The question here is which of 10 crystals of space group Amm2 has a band gap of 2.233 eV, within 0.100 eV. The band gap was calculated with PBE in CP2K, for one candidate at a time.

For each candidate, the mean nearest-neighbour distance is already known from earlier calculations, as listed below.

```
candidate	mean nearest-neighbour distance (Å)
Si2Sn3C3	2.0148
Hf3CoPd2Ge3	2.5680
BaTi2SnO6	1.9969
GaIn3As2P2	2.5405
Y2Zr3Al3	2.9482
Ga4Tl4TeSe6S	2.6571
Ta3Nb3Ga4	2.5841
CaHf2SnO6	2.1140
Zr2HfTiPb4O12	2.0823
Ta3SbO10	1.8811
```

In earlier results for crystals of space group Amm2, the mean nearest-neighbour distance and the band gap mostly move in opposite directions, so that a larger mean nearest-neighbour distance goes with a smaller band gap. We use this to pick candidates.

We started with Hf3CoPd2Ge3, which gives 0.000 eV. Too low a value calls for a smaller mean nearest-neighbour distance. The next candidate is Ta3SbO10, at 1.8811 Å, and it gives 2.719 eV. A straight line through the last two results puts the target at a mean nearest-neighbour distance of about 2.0039 Å. Of the candidates left, BaTi2SnO6 comes nearest (1.9969 Å), and it gives 2.224 eV. The search is complete: this is the crystal being looked for.